Target: a lattice parameter b of 6.930 Å for TaNbO4 (Cmmm), within 0.003 Å. I vary the pressure and calculate with PBEsol, using GPAW. Only 0, 3, 6 and 9 GPa can be computed, so I stay with those.

I begin with 0 GPa and get 6.977 Å. So far the result is too high. I know that pressure usually shortens the lattice parameters. That points to 3 GPa, and there I got 6.953 Å. From a straight line through the last two runs: about 5.9 GPa. Next run at 6 GPa, the closest I can use. Result: 6.930 Å. That is within the tolerance, so I stop here.

I collect all runs in the table below, earliest first.

| pressure (GPa) | b (Å) |
|---|---|
| 0 | 6.977 |
| 3 | 6.953 |
| 6 | 6.930 |